Among 12 crystals that contain lead, which one comes to a volume per atom of 13.3 Å³, within 0.8 Å³? To find out, rev-vdW-DF2 calculations are run in VASP, one crystal at a time. We already have the mean atomic mass for all candidates, as listed here.

| candidate | structure | mean atomic mass (u) |
|---|---|---|
| PbBi2Se4 | R-3m | 134.4 |
| TiPbSeC | R3m | 86.5 |
| CdPbI4 | P2/m | 137.9 |
| PbI2 | Cmce | 153.7 |
| BaPb3O4 | Pm | 102.9 |
| Ba3PbO4 | Amm2 | 85.4 |
| GePbC2 | P-6m2 | 76.0 |
| MgPbF4 | Pmn2_1 | 51.2 |
| GePbBr6 | P312 | 94.9 |
| SiGe2Pb | Pmm2 | 95.1 |
| Ge2Pb5C5 | P3m1 | 103.4 |
| SiPb6C3 | R3m | 130.7 |

For crystals that contain lead, earlier results suggest that mean atomic mass and volume per atom rise together: a higher mean atomic mass usually means a larger volume per atom. This is how the candidates are chosen.

We start with SiGe2Pb. Its volume per atom comes out as 27.2 Å³. That is above the target, so the next candidate has a lower mean atomic mass: MgPbF4, at 51.2 u. It gives 13.1 Å³. That matches the target 13.3 Å³ within the tolerance, and the search ends after two runs.